**Identification of a crystal of prescribed density of states near the Fermi level among crystals that contain iridium**

Among 8 crystals that contain iridium, the one with a density of states near the Fermi level of 0.41 states/eV per atom, within 0.03 states/eV per atom, was sought. The density of states near the Fermi level was calculated for one candidate at a time with rev-vdW-DF2 in CP2K. The crystal structures had previously been relaxed with PBEsol.

The mean atomic mass of each candidate is already known and is listed below.

```
candidate         mean atomic mass (u)
Al2Ir (P4/mmm)                    82.1
ZrTiIr4 (F-43m)                  151.3
IrSi (Pnma)                      110.2
CuIr2 (I4/mcm)                   149.3
IrRu (R-3m)                      146.6
CeIr2P2 (P4/nmm)                 117.3
AgIrSi2 (Pmn2_1)                  89.1
ZrTaZnIr (P4mm)                  132.4
```

For crystals that contain iridium, earlier results indicate that the density of states near the Fermi level is mostly higher where the mean atomic mass is higher. This was taken into account when the candidates were chosen.

1. The search was begun with AgIrSi2, for which 0.34 states/eV per atom was obtained.
2. Too low a result led to the choice of a crystal with a higher mean atomic mass, namely IrSi (110.2 u), which yielded 0.41 states/eV per atom.

The search was accordingly concluded, this crystal being the one that was looked for.